Searching crystals that contain fluorine for a chosen density

In this example, the question is which of 13 crystals that contain fluorine has a density of 4.565 g/cm³, within 0.100 g/cm³. We calculate the density for one candidate at a time, using PBE in the unnamed plane-wave code. To guide the choice, the table below gives the known mean atomic mass for every candidate.

| candidate | mean atomic mass (u) |
|---|---|
| Cs2YAgF6 (Fm-3m) | 57.66 |
| KZnF3 (cubic perovskite) | 32.29 |
| K4CrPtF12 (R-3m) | 35.08 |
| Hf2Pb2N3F3 (Pmmm) | 87.04 |
| Ba2Cd2BiAsF2 (P4mm) | 102.67 |
| LiCoF4 (P2_1/c) | 23.64 |
| LiAgF2 (Pmn2_1) | 38.20 |
| K4PtMoF12 (R-3m) | 37.52 |
| CsBe2BO3F2 (R32) | 27.53 |
| Li2NbF6 (P-31m) | 24.53 |
| LaOF (P4/nmm) | 57.97 |
| AgHF2 (R-3m) | 36.72 |
| Cu2AgF4 (Cmmm) | 44.42 |

For crystals that contain fluorine, earlier results show a common pattern: when the mean atomic mass is higher, the density is mostly higher as well. Let's use that to pick candidates. First on the list is K4PtMoF12, which gives a density of 3.546 g/cm³. This is too low, so a crystal with a higher mean atomic mass is taken next: Cs2YAgF6, with 57.66 u. It gives 4.627 g/cm³. This crystal matches the target, which ends the search after two runs.